A band gap of 1.64 eV, within 0.20 eV, is to be found among 8 crystals of space group C2/m. Calculations with WC in FLEUR are carried out for one candidate at a time. Relaxation of the crystal structures had been carried out with PBE+D3(BJ) before the present calculations were made.

The following table gives the mean atomic mass of the candidates, which is available before any calculation is made.

| candidate | mean atomic mass (u) |
|---|---|
| MgZnCl4 | 38.6 |
| InAuCl4 | 75.6 |
| Se | 79.0 |
| Mg2ZnCl6 | 36.3 |
| HfSnS4 | 70.9 |
| InAgCl4 | 60.7 |
| MgCdCl4 | 46.4 |
| As2Te2Se | 96.8 |

Earlier results for crystals of space group C2/m show that those with a higher mean atomic mass mostly have a smaller band gap. This is used to guide the choice of candidates.

The search begins with Mg2ZnCl6, and its band gap is found to be 4.53 eV.

To lower the result, a crystal with a higher mean atomic mass is required, and HfSnS4, with 70.9 u, is selected. It gives 0.00 eV.

A straight line through the last two results places the target at a mean atomic mass of about 58.4 u. Of the candidates left, InAgCl4 comes nearest, with 60.7 u, and it gives 1.70 eV.

The target of 1.64 eV is met within the tolerance, and the search among the crystals ends here.